Selecting among crystals of three elements by minimum direct gap

This section looks for one among 13 crystals of three elements with a minimum direct gap of 2.899 eV, within 0.200 eV. Candidates are calculated one at a time with PBE+D3(BJ)-ATM in the unnamed code. The table below lists the mean nearest-neighbour distance of each candidate. These values come from earlier calculations.

| candidate | mean nearest-neighbour distance (Å) |
|---|---|
| W2Te3Se (P3m1) | 2.6663 |
| Y2InN3 (P-3m1) | 2.3949 |
| In2SeS (P-3m1) | 2.5990 |
| SiGeO4 (P2_1/c) | 1.8209 |
| BaSnO3 (cubic perovskite) | 2.2482 |
| ZrTiO4 (P4/mmm) | 2.1291 |
| GaPO4 (I-4) | 1.5981 |
| ZrHfO4 (P4/mmm) | 2.1993 |
| NaLiO2 (P3m1) | 1.8970 |
| AlPO4 (I-4) | 1.5765 |
| TiSiO4 (P2_1/c) | 1.8050 |
| NaLiS2 (P3m1) | 2.4386 |
| NaLiSe2 (P3m1) | 2.6467 |

Among crystals of three elements, the mean nearest-neighbour distance and the minimum direct gap mostly move in opposite directions. So a larger mean nearest-neighbour distance points to a smaller minimum direct gap. This guides the next choice.

NaLiS2 is the first candidate. Its minimum direct gap is 1.157 eV.

This falls short of the target. The next crystal, ZrTiO4, has a smaller mean nearest-neighbour distance of 2.1291 Å. Its result is 1.471 eV.

Since this is too low, TiSiO4 is chosen next. Its mean nearest-neighbour distance, 1.8050 Å, is smaller. It gives 1.513 eV.

The value is too low. So the search moves to a smaller mean nearest-neighbour distance. The next candidate is AlPO4 (1.5765 Å), which gives 5.848 eV.

Since this is too high, GaPO4 is chosen next. Its mean nearest-neighbour distance, 1.5981 Å, is larger. It gives 5.016 eV.

The wanted mean nearest-neighbour distance lies between 1.5981 Å and 1.8050 Å, judging by the results and the rule that guided the search. No untried candidate falls in this range. The search therefore ends here, after five runs. The closest value was 1.513 eV, for TiSiO4.